We looked for the biaxial strain in the (001) plane that brings the in-plane stress of LaP (rock salt) to -3.1 GPa (tolerance 0.6 GPa), calculating with PBEsol in GPAW. We can carry out calculations at -3, -1.5, +1.5 and +3 %, and at no other settings.

We started at +3 %, which gives 5.0 GPa. The value so far is too high. Since more stretching needs more tensile stress, the next run uses -1.5 %, which gives -3.3 GPa. That falls within the tolerance, which ends the search after two runs.